# Target formation energy among crystals that contain scandium

I look among 12 crystals that contain scandium for one with a formation energy of -2.135 eV/atom within 0.090 eV/atom, calculating each candidate in turn with PBE in VASP.

The table gives the mean nearest-neighbour distance of each candidate, taken from earlier calculations.

| candidate | structure | mean nearest-neighbour distance (Å) |
|---|---|---|
| Sc2AlIn2N5 | I4mm | 2.16 |
| Sc4InN5 | R3m | 2.12 |
| YSc2GaN4 | R3m | 2.26 |
| ScF3 | ReO3 type | 2.03 |
| ScInO3 | I4/mcm | 2.12 |
| Sc3Ga3WO12 | R3 | 1.95 |
| ScZn3 | P6_3/mmc | 2.76 |
| Y3Sc3GaN7 | R3m | 2.31 |
| ScCo4Si | P-6m2 | 2.43 |
| ScTaGe4 | F222 | 2.70 |
| Ca2ScBiO6 | P4/mmm | 2.18 |
| Sc2AlGaN4 | C2/m | 2.14 |

For crystals that contain scandium, a larger mean nearest-neighbour distance has mostly gone with a higher formation energy in earlier results, and this guided my choice.

I start with ScCo4Si, whose formation energy comes out at -0.342 eV/atom. To bring the value down, I pick ScF3, with a smaller mean nearest-neighbour distance (2.03 Å), and get -3.968 eV/atom. The last two results, joined by a straight line, suggest a mean nearest-neighbour distance of about 2.23 Å. I take YSc2GaN4 (2.26 Å) as the nearest candidate left and get -1.325 eV/atom. A straight line through the last two results puts the target at a mean nearest-neighbour distance of about 2.19 Å. Of the remaining candidates, Ca2ScBiO6 comes nearest (2.18 Å), and it gives -2.235 eV/atom. The search ends here with no match. Judging by what I have computed and by the rule I followed, the mean nearest-neighbour distance should lie between 2.18 Å and 2.26 Å. Among the candidates I have not yet tried, none lies there. Of all the crystals I did compute, Ca2ScBiO6 came closest, with -2.235 eV/atom.